The mean nearest-neighbour distance of LuAuGe (P6_3mc) as a function of biaxial strain in the (0001) plane

At which biaxial strain in the (0001) plane does the mean nearest-neighbour distance of LuAuGe (P6_3mc) reach 2.7382 Å, within 0.0050 Å? I answer this question with calculations using PBEsol in VASP 6.6.1. Calculations are available only at the following settings: 0, +1.5, +3 and +4.5 %.

A first calculation at 0 % yields 2.7066 Å.

The search has so far produced a value that is too low. As stretching a crystal usually moves its atoms apart, the setting to try next is +1.5 %. Its result is 2.7365 Å.

That is close enough to 2.7382 Å, and the search is complete.